**Finding the biaxial strain in the (001) plane that gives ZrTi3Si3Ge (Pm) the desired in-plane stress**

The aim here is to find the biaxial strain in the (001) plane at which the in-plane stress of ZrTi3Si3Ge (Pm) reaches 6.19 GPa within 0.60 GPa, using PBEsol calculations in VASP. Runs are available at -2.4, -1.2, +1.2 and +2.4 % and at no other settings, which means the setting in question can only be one of these.

Starting at -1.2 %, the calculation gives -3.34 GPa.

It is known that more stretching needs more tensile stress. With the current value too low, this pointed the search toward +2.4 %, and the run there gave 6.11 GPa. Since the value is within the tolerance, the search ends at this run, having used two runs in total.